Which volume per atom gives La (Pm-3m) a pressure of 4 GPa, within 1 GPa? This is determined with PBEsol in the unnamed code. Calculations can be run at 29.438, 32.115, 34.791 and 37.468 Å³ only.

The first run, at 37.468 Å³, gives -2 GPa.

So far the result is too low, and because a smaller volume means a higher pressure, the search moves to 34.791 Å³: -1 GPa.

The step moved toward the target but fell short. At 32.115 Å³ the result is 1 GPa.

A linear estimate through the last two results gives about 28.1 Å³. Nearest available is 29.438 Å³: 4 GPa.

This meets the target within the tolerance. The search ends after four runs.